**Tuning the density of states near the Fermi level of ZrRuAs (P-62m) by thickness of a film with (10-10) faces**

The question is at which thickness of a film with (10-10) faces the density of states near the Fermi level of ZrRuAs (P-62m) reaches 0.67 states/eV per atom, within 0.01 states/eV per atom. Calculations with PBEsol in CP2K answer it. Runs are available only at the following settings: 5.7, 11.3, 17 and 22.7 Å.

The search starts at 5.7 Å. The value there is 0.75 states/eV per atom. The first setting tried was the outermost one available. The value it produced was too high. Only one direction is left open. The next run uses 17 Å and returns 0.67 states/eV per atom. This lies within the tolerance, and the search ends.